### Screening crystals that contain indium for a target band gap

Calculations with PBE0 in VASP, one candidate at a time, look for a band gap of 1.126 eV within 0.100 eV among 10 crystals that contain indium.

Each candidate's mean nearest-neighbour distance is already known from earlier calculations:

```
candidate,structure,mean nearest-neighbour distance (Å)
AlIn2Si3C3N3,P31m,1.87
Mg2InCuS4,I-42m,2.40
GaInCu2Se4,I-4,2.46
InAs,wurtzite,2.64
Al2InSi3C3N3,P31m,1.86
InN,wurtzite,2.16
ScInN2,P-4m2,2.12
InSiCN,P3m1,1.89
In4GeSb2Se,I-42m,2.69
InN,zinc blende,2.16
```

The search is guided by earlier results for crystals that contain indium: where the mean nearest-neighbour distance is larger, the band gap is mostly smaller.

Starting with Al2InSi3C3N3: band gap 4.848 eV. The result is too high, which points to a larger mean nearest-neighbour distance. The next candidate is therefore In4GeSb2Se, with a mean nearest-neighbour distance of 2.69 Å, and it gives 0.760 eV. By a straight line through the last two results, the target lies near a mean nearest-neighbour distance of 2.62 Å. InAs, at 2.64 Å, comes nearest and gives 1.099 eV. Close enough to 1.126 eV, so this is the crystal sought.